Which of 13 crystals that contain germanium has a Fermi velocity of 3.4 ×10⁵ m/s, within 0.2 ×10⁵ m/s? The Fermi velocity is calculated with PBE+D3(BJ) in VASP 6.6.1, one candidate at a time. Each candidate's volume per atom is available from earlier work, summarised here:

```
candidate  structure  volume per atom (Å³)
GeC        rock salt                  10.3
CaGe2         I4/mmm                  23.5
GeSnSbP          R3m                  29.7
VGaGe2           R3m                  16.3
CdGeP2           R3m                  22.9
Li2AuGe        F-43m                  14.3
GeSe2      CdI2 type                  22.2
BaGeAs2         P3m1                  33.1
GePbAs2         P3m1                  29.8
ScInGeS         P3m1                  24.5
SrGeAs2         P3m1                  31.2
WGe2          I4/mmm                  15.0
GePb2C          P3m1                  25.4
```

Earlier results for crystals that contain germanium show that those with a larger volume per atom mostly have a lower Fermi velocity, which helps guide the choice. The first candidate is GeC, with a Fermi velocity of 6.9 ×10⁵ m/s. The result is above the target. Moving to a larger volume per atom, we try GeSe2 (22.2 Å³), which gives 3.3 ×10⁵ m/s. That matches 3.4 ×10⁵ m/s closely enough, so this crystal is the one.